At which strain along [100] under uniaxial stress does the band gap of Mg2SiGeN4 (Pc) reach 4.240 eV, within 0.005 eV? r2SCAN calculations in VASP 6.6.1 answer this. Structures used here come from an earlier relaxation with LDA. Calculations are available only at 0, +0.75, +1.5 and +2.25 %.

Starting at 0 %, the run gives 4.251 eV. A value above the target at the end of the range leaves only one direction open. The run with +1.5 % comes next and gives 4.199 eV. The target lies between the results at 0 % and +1.5 %, so +0.75 % is next. It gives 4.228 eV. No available setting meets the target. The neighbouring settings 0 % and +0.75 % bracket 4.240 eV, yet both results fall outside the tolerance. Setting 0 % comes closest with 4.251 eV, and linear interpolation places the target near +0.36 %.

The runs described above appear in the following table in order of execution.

| strain (%) | band gap (eV) |
|---|---|
| 0 | 4.251 |
| 1.5 | 4.199 |
| 0.75 | 4.228 |